### Solution sheet: minimum direct gap of crystals that contain calcium

The candidates are 14 crystals that contain calcium. The goal is a minimum direct gap of 3.589 eV, within 0.200 eV. We calculate the minimum direct gap of one candidate after another, with r2SCAN+rVV10 in VASP. Before these calculations, the structures were relaxed with PBEsol.

For every candidate, the mean atomic mass is already available:

| candidate | mean atomic mass (u) |
|---|---|
| BaCa3O4 (C2/m) | 40 |
| CaSc2ZrO6 (P4/mmm) | 32 |
| Ca4SbPO (I4mm) | 47 |
| Ca3PCl3 (Pm-3m) | 37 |
| CaTi2SnO6 (Pmm2) | 35 |
| Ca2TaGaN4 (P4mm) | 48 |
| Rb3Ca2Cl7 (I4/mmm) | 49 |
| CaLiNbSnO6 (F-43m) | 35 |
| Sr2Ca2SiGe (Pmn2_1) | 59 |
| Ca3BiPO8 (R3m) | 38 |
| Ca2TiSnO6 (I4/m) | 34 |
| CaF2 (fluorite) | 26 |
| CaCd2SbP (P3m1) | 84 |
| Ca3In2As4 (Pnnm) | 72 |

Earlier results for crystals that contain calcium help here. In these, the minimum direct gap is mostly smaller when the mean atomic mass is higher.

Ca3BiPO8 is calculated first. Its minimum direct gap is 2.060 eV. That is too low. So a crystal with a lower mean atomic mass is next: CaF2, with 26 u. It gives 8.142 eV. The result is above the target. We pick a crystal with a higher mean atomic mass. This is Ca3PCl3, at 37 u. It gives 2.076 eV. From the last two results, a straight line points to a mean atomic mass near 34 u. Ca2TiSnO6 is nearest among the rest, at 34 u. It gives 3.648 eV. This is the crystal we were looking for.